The aim is to find which of 12 crystals that contain lanthanum has a maximum zone-centre phonon frequency without LO shift of 280 cm⁻¹, within 20 cm⁻¹, calculating one candidate at a time with SevenNet-l3i5 in SevenNet.

Earlier calculations already provide bulk modulus for all candidates, summarised in this table.

```
candidate           bulk modulus (GPa)
La3GaO (Pm-3m)                    61.1
KLaHf2Se6 (P4/mmm)                64.5
La3ZrO (Pm-3m)                    62.3
La2MnSiO6 (P-1)                  158.2
Sr2LaTaO6 (R-3)                  115.5
LaTaGe2O8 (I-4m2)                162.1
LaYAl2O6 (P2_1/c)                104.4
La2Mn2O7 (Fd-3m)                 168.8
La5YO9 (P3m1)                    114.5
La2TiSnO6 (R-3)                   90.6
LaScTa2O8 (P2)                   135.8
La3YO (Pm-3m)                     53.7
```

The choice of candidates draws on earlier results for crystals that contain lanthanum, in which those with a higher bulk modulus mostly show a higher maximum zone-centre phonon frequency without LO shift.

Starting with La3YO, the calculation gives 194 cm⁻¹. The value lies below the target. A candidate with a higher bulk modulus is needed. KLaHf2Se6, at 64.5 GPa, gives 267 cm⁻¹. With this result the crystal that was looked for has been found.